**The surface energy of films that contain indium: a targeted search**

The aim is to find, among 14 films that contain indium, a crystal whose surface energy is 0.45 J/m² to within 0.02 J/m². Candidates were calculated one after another using PET-OMat-S in UPET.

The mean nearest-neighbour distance of each candidate is known from earlier calculations and is listed in the table below.

```
candidate	crystal structure	film	mean nearest-neighbour distance (Å)
InAgSe2(11-20)	R-3m	9.9 Å	2.698
InNi2Bi(100)	Pmn2_1	4.0 Å	2.519
AlInBAs3(100)	Imm2	7.6 Å	2.320
AlInS3(11-20)	R3c	6.4 Å	2.346
YSc2AlInN5(010)	Imm2	6.9 Å	2.196
AlInAsP(100)	Pmn2_1	10.2 Å	2.435
Al2In3As2P3(010)	Cm	6.1 Å	2.446
GaIn2Sb3(11-20)	P3m1	9.0 Å	2.774
InAs(110)	zinc blende	13.1 Å	2.664
Al4InAs2P3(010)	Cm	6.0 Å	2.396
AlGaIn3Sb5(11-20)	R3m	9.0 Å	2.772
GaInAs2(010)	Cm	6.3 Å	2.531
Ga3In2P5(11-20)	R3m	5.9 Å	2.418
AlIn2SbP2(010)	Imm2	6.3 Å	2.555
```

For films that contain indium, earlier results indicate that the surface energy is mostly lower where the mean nearest-neighbour distance is larger. The choice of candidates follows this tendency.

1. For GaInAs2(010), the first candidate, the calculated surface energy is 0.50 J/m².
2. As the result exceeds the target, the search moves to a larger mean nearest-neighbour distance. The next candidate, AlIn2SbP2(010) (2.555 Å), yields 0.58 J/m².
3. Contrary to the rule of thumb, the result for AlIn2SbP2(010) moved away from the target, so the mean nearest-neighbour distance is evidently not the only factor. The search continues. The next candidate is InAgSe2(11-20), selected for its larger mean nearest-neighbour distance of 2.698 Å, since the previous value was too high. Its result is 0.44 J/m².

This is the crystal that was looked for, and the search concludes after three runs.